Searching crystals that contain selenium for a target minimum direct gap

Using HSE06 in the unnamed code, we calculate the minimum direct gap of 11 crystals that contain selenium one at a time until one lies within 0.1 eV of 1.4 eV. The crystal structures were relaxed with r2SCAN before these calculations.

Each candidate's mean atomic mass is already available. The table lists it.

| candidate | structure | mean atomic mass (u) |
|---|---|---|
| Sc2GeTe2Se2 | Imm2 | 82 |
| GaAuSe2 | I-42d | 106 |
| Al5CuSe8 | F-43m | 59 |
| MgCu2SnSe4 | I-42m | 73 |
| GaAgSe2 | P3m1 | 84 |
| Nb2Se5 | Pbam | 83 |
| FeAsSe | P2_1/c | 70 |
| SnPb2TeSe2 | Immm | 136 |
| LaTaSe4 | Cmc2_1 | 106 |
| Zn2Cd2Te3Se | P3m1 | 102 |
| Sn2SeS3 | R-3m | 69 |

Among crystals that contain selenium, a higher mean atomic mass has mostly gone with a smaller minimum direct gap in earlier results. The search uses this to choose candidates. We start with Sc2GeTe2Se2 and obtain a minimum direct gap of 1.1 eV. The value is too low. FeAsSe, with a lower mean atomic mass of 70 u, comes next and gives 1.3 eV. The search ends with this crystal, which meets the target after two runs.